### Electron affinity of SiGe (R-3m) as a function of thickness of a hydrogen-capped film with (10-10) faces

To locate the thickness of a hydrogen-capped film with (10-10) faces that brings the electron affinity of SiGe (R-3m) to 3.087 eV (tolerance 0.020 eV), we carried out a series of HSE06@PBE calculations with GPAW 26.7.0. Prior to these calculations, the geometries were relaxed with PBE. Calculations are available only at the following settings: 3.4, 4.6, 5.7 and 6.9 Å.

We began at 4.6 Å, which yields 2.743 eV.

As the result lies below the target and a single run does not indicate which way to proceed, we tried 5.7 Å, which gives 3.015 eV.

Since the last step was in the correct direction but insufficient, we continued to 6.9 Å, which gives 3.087 eV.

This lies within the tolerance of the target value, and the search therefore stops here.